This section searches 11 crystals that contain cadmium for one whose maximum zone-centre phonon frequency without LO shift is 310.0 cm⁻¹, within 20.0 cm⁻¹. Each candidate is calculated separately with PBE in the unnamed code.

The table below lists each candidate together with its mean atomic mass, which is already known.

| candidate | structure | mean atomic mass (u) |
|---|---|---|
| Ca2CdHgS4 | P3m1 | 65.2 |
| CdPbTeS | R3m | 119.8 |
| La2MgCdAg4 | P4/mmm | 105.8 |
| ZnCdSnO4 | Pmma | 51.5 |
| GaInCdO4 | R3m | 51.6 |
| CdPbS2 | P3m1 | 95.9 |
| Ga2CdTe4 | I-4 | 108.9 |
| CdSnPb4Te6 | P-3m1 | 152.1 |
| MgCdTe2 | P3m1 | 98.0 |
| Zn3CdSeS3 | Cm | 60.5 |
| Cd3Sn3Se5S | P3m1 | 93.4 |

In selecting candidates, use was made of the observation that crystals that contain cadmium with a higher mean atomic mass mostly have a lower maximum zone-centre phonon frequency without LO shift, according to earlier results. Starting with GaInCdO4, the calculated value is 579.5 cm⁻¹. To lower the result, a candidate with a higher mean atomic mass is selected: MgCdTe2 (98.0 u), giving 234.8 cm⁻¹. By a straight line through the last two points, the target corresponds to a mean atomic mass of about 87.9 u. Cd3Sn3Se5S, with 93.4 u, is the closest of the remaining crystals and gives 209.1 cm⁻¹. The result for Cd3Sn3Se5S moved away from the target, contrary to the rule of thumb, so the mean atomic mass does not alone determine the outcome. The search continues. To raise the result, a candidate with a lower mean atomic mass is selected: Ca2CdHgS4 (65.2 u), giving 313.3 cm⁻¹. Its value lies within the tolerance, and it is thus the crystal sought.